Candidates are drawn from 14 crystals of three elements, and for each in turn the minimum direct gap is calculated with MGGAC in VASP. The aim is a value of 1.55 eV, within 0.10 eV. Before these calculations, the structures were relaxed with r2SCAN.

The mean atomic mass of each candidate is already known and is listed below.

```
candidate,mean atomic mass (u)
PtSnO4 (P2/m),63
ZnSnSb2 (P-4m2),107
Al5As4P (Imm2),47
Al5InSb6 (P3m1),82
MgCN2 (R-3m),16
ZnSnN2 (R-3m),53
KTaO3 (cubic perovskite),54
TiSnBr6 (Fm-3m),81
LiNbO3 (R3c),30
Ge3Te2Se (I4/mmm),92
MgTiN2 (R-3m),25
In5As4P (Imm2),90
Cd5Se4S (R3m),91
RhPSe (P2_13),71
```

Earlier results for crystals of three elements show that those with a higher mean atomic mass mostly have a smaller minimum direct gap. This guides the choice of candidate.

1. The first candidate is MgTiN2, with a minimum direct gap of 1.98 eV.
2. The result exceeds the target. The next candidate is therefore LiNbO3, whose mean atomic mass is higher at 30 u, and it yields 4.22 eV.
3. Contrary to the rule of thumb, LiNbO3 lies further from the target, which shows that the mean atomic mass is not all that counts. With the result above the target, ZnSnSb2 follows, having a mean atomic mass of 107 u, which is higher. Its result is 0.71 eV.
4. Linear estimation from the last two results points to a mean atomic mass near 89 u. In5As4P, whose mean atomic mass is 90 u, is the closest left, and it gives 1.12 eV.
5. The straight line through the two most recent results meets the target at a mean atomic mass of about 72 u. Nearest of the rest is RhPSe, at 71 u, with a result of 1.99 eV.
6. From the last two results, a linear estimate suggests a mean atomic mass of about 81 u. The remaining candidate nearest to this is TiSnBr6 (81 u), giving 1.50 eV.

This crystal meets the target within the tolerance and is the one sought, found after six runs.